The question is which of 9 point defects in crystals that contain tin has a change in volume per atom of -2.0 %, within 0.2 %. The change in volume per atom is calculated with TPSS in VASP, one candidate after the other. Earlier calculations give the distance to the site's neighbours of every candidate. The values are listed below.

```
candidate   crystal structure                      defect  mean distance to neighbours (Å)
ThPdSn           half-Heusler                      25% As                            2.913
Si2GeSnO8                Immm  Ta-doped, cell of 48 atoms                            2.000
ZnSnAs2                 I-42d                       25% S                            2.534
SnO2                   rutile                      25% Ge                            2.601
CuAg4AuSn4                 Pm                    12.5% Pb                            3.025
SnC               zinc blende                       25% B                            1.742
SnSb                rock salt  Bi-doped, cell of 32 atoms                            3.134
Cu3Ag3Sn2                  Pm                    16.7% Cd                            2.960
AgAuPd2Sn2              P-3m1  Hg-doped, cell of 36 atoms                            3.035
```

The choice follows a trend seen in earlier results for point defects in crystals that contain tin. When the distance to the site's neighbours is larger, the change in volume per atom is mostly larger too.

1. The search begins with Hg-doped AgAuPd2Sn2, which gives 0.8 %.
2. This is too high. So a crystal with a smaller distance to the site's neighbours is next: ThPdSn with 25% As, with 2.913 Å. It gives -2.0 %.

This crystal is the match. The search took two runs.